Calculations with LDA in SIESTA 5.4.2 were made one candidate at a time to find which of 13 crystals of space group Imm2 that contain phosphorus had a minimum direct gap of 1.46 eV, with a tolerance of 0.05 eV.

Values of the formation energy, known for each candidate from earlier work, are given in the table below.

| candidate | formation energy (eV/atom) |
|---|---|
| AlGa2AsP2 | -0.432 |
| Al2In3Sb3P2 | -0.151 |
| Ga2InP3 | -0.320 |
| AlB7P8 | 0.209 |
| Ga2InAsP2 | -0.302 |
| In3AsP2 | -0.204 |
| Al4GaP5 | -0.568 |
| In2BP3 | -0.087 |
| Al2Ga2InP5 | -0.427 |
| Al2BP3 | -0.412 |
| AlGaInP3 | -0.386 |
| B3PN2 | -0.950 |
| Ga2BP3 | -0.307 |

Earlier results for crystals of space group Imm2 that contain phosphorus had shown that those with a higher formation energy mostly had a smaller minimum direct gap, and this guided the choice.

For AlB7P8, the first candidate, the minimum direct gap was 0.70 eV. The value lay below the target. The next candidate therefore had a lower formation energy: In3AsP2, with -0.204 eV/atom, which gave 0.35 eV. The result for In3AsP2 moved away from the target, against the rule of thumb, so the formation energy was not all that counted. The search went on. As the value was below the target, Al4GaP5 was calculated next, having a lower formation energy, -0.568 eV/atom. It gave 1.45 eV. This crystal was therefore the one sought, and the search ended after three runs.